For HgCdSe2 (P3m1), the pressure is sought at which the lattice parameter c equals 7.022 Å to within 0.009 Å. The calculations employ PBE and were run in VASP. Runs are possible at 0, 1, 2, 3 and 4 GPa and at no other settings.

The initial run was made at 0 GPa and produced 7.202 Å. The value obtained so far is too high. Since pressure usually shortens the lattice parameters, the next run was made at 2 GPa, which gives 7.105 Å.

On a straight-line estimate through the last two results, the target lies at about 3.7 GPa. The next run was therefore made at 4 GPa, the nearest possible setting, and gave 7.026 Å. The tolerance is met, and the search is accordingly closed.